Search over biaxial strain in the (0001) plane for the volume per atom of Ga3InSe3S (P3m1)

The aim was a volume per atom of 24.09 Å³ for Ga3InSe3S (P3m1), with a tolerance of 0.04 Å³, reached by varying the biaxial strain in the (0001) plane. All runs were done in GPAW 26.7.0 at the PBE+D3(BJ) level. Runs were available for -2.4, -1.6, -0.8 and 0 %, and only for these.

Starting at −1.6 %, the calculation returned 24.36 Å³.

The result up to this point was too high, and stretching a crystal usually gives it more volume. The search accordingly moved to −2.4 %, where the value was 24.08 Å³. With this the target of 24.09 Å³ was met within the tolerance, and the search stopped.